### Screening crystals that contain molybdenum for a wanted formation energy

Target: a formation energy of -0.614 eV/atom, within 0.030 eV/atom, for one of 12 crystals that contain molybdenum. Calculations are done one at a time with r2SCAN in the unnamed plane-wave code.

Known volume per atom values for the candidates, from earlier calculations:

```
candidate  structure  volume per atom (Å³)
TaMo3N4        P-3m1                10.169
Ga3Mo2          P4/m                15.155
TaW2Mo          P4mm                16.269
ZrMoC2         P-6m2                11.405
Ti2Mo5          C2/m                15.687
TaMo2N3        P-62m                10.322
TiMo2         I4/mmm                15.696
TiMo3N4        Pm-3m                 9.945
Mo2AsN         P-6m2                12.874
V3Mo2           R-3m                14.118
NbMoSi3C5         Cm                11.643
WMo3            P2/m                15.712
```

Choice of candidate uses a trend from earlier results: among crystals that contain molybdenum, those with a larger volume per atom mostly have a higher formation energy.

The first calculation, for V3Mo2, gives -0.123 eV/atom. The result is above target. Next comes TaMo3N4, whose volume per atom is smaller at 10.169 Å³, and it gives -0.631 eV/atom. This is the crystal that was looked for, so the search stops here.